For MgAu (CsCl type), the aim is a lattice parameter a of 3.2126 Å within 0.0060 Å. The pressure is varied, and each setting is calculated with PBEsol in GPAW. Only the settings 0, 5, 10 and 15 GPa were available for the runs.

We begin at 0 GPa, which yields 3.2606 Å. With the value too high, the choice of the next setting follows from the fact that pressure usually shortens the lattice parameters. Accordingly, 5 GPa is tried next, and it yields 3.2087 Å.

Since this matches the target of 3.2126 Å within the tolerance, no further runs are needed. An interpolation between the calculated points places the exact value of 3.2126 Å near 4.62 GPa.